The question here is at which biaxial strain in the (110) plane the band gap of Zr2HfTiO8 (I-42m) reaches 3.348 eV, within 0.005 eV. I answered it with PBEsol calculations in ABINIT. I should say that runs are possible at -3, -2, -1 and 0 % and at nothing in between.

At 0 %, the first calculation gave 3.424 eV. Next comes -2 %, with a result of 3.345 eV. The reason for this choice is that the first run, at an end of the available settings, gave a value that was too high, which leaves only one side open. This result is close enough to 3.348 eV, so no further runs are needed. The search took two runs in total.